Task: find the biaxial strain in the (0001) plane at which the strain normal to the plane of Co3Cu (P-6m2) reaches -1.0 % within 0.1 %, using PBEsol calculations in GPAW. The search is restricted to the settings -1.6, -0.8, +0.8 and +1.6 %.

First, at +0.8 %, the result is -0.5 %. The value is too high. Since a crystal that is stretched in a plane usually gets thinner across it, the next setting is +1.6 %, which gives -1.0 %. The target of -1.0 % is met within the tolerance, and the search stops here.